**Reaching a set lattice parameter a in Ga2TeSe2 (I4_1md) by varying the share of Se replaced by S**

The question is which share of Se replaced by S gives Ga2TeSe2 (I4_1md) a lattice parameter a of 7.2122 Å, to within 0.0100 Å. I answered it with PBEsol calculations in the unnamed plane-wave code. Runs are only available at 0, 25, 50, 75 and 100 %.

First run at 100 %, result 7.0651 Å. Since the starting run used an extreme setting and fell short, everything left lies on one side of it. 50 % is next and gives 7.1610 Å. Drawing a straight line through the last two results gives about 23 %. At 25 %, the closest setting, the result is 7.2134 Å. That is within the tolerance, so the search stops here.